The question here is at which biaxial strain in the (001) plane the maximum zone-centre phonon frequency without LO shift of CsPH2O4 (P2_1) reaches 2237 cm⁻¹, within 10 cm⁻¹. I answered it with PBEsol calculations in VASP. Results can be computed for -2.4, -1.6, -0.8 and 0 %, but not for any other setting.

A first run is made at 0 %. It gives 2385 cm⁻¹. A value above the target at the end of the range leaves only one direction open. The run with -1.6 % comes next and gives 2239 cm⁻¹. This value is close enough to 2237 cm⁻¹. No further runs are needed.